At which strain along [001] under uniaxial stress does TiC (rock salt) reach a volume per atom of 9.838 Å³, within 0.010 Å³? We answer that by running PBEsol calculations in GPAW 26.7.0. The runs are limited to -2, -1, 0, +1 and +2 %, with nothing in between.

The first run, at 0 %, gives 9.924 Å³.

The value so far is too high, and we know that stretching a crystal usually gives it more volume. That points us to −1 %, which gives 9.862 Å³.

That moved us toward the target but not all the way, so we push on to −2 %. It gives 9.800 Å³.

So the search ends without a match. The settings −2 % and −1 % sit next to each other and bracket 9.838 Å³, yet both miss the tolerance. The best we have is −1 % with 9.862 Å³, and interpolating linearly puts the target at roughly −1.4 %.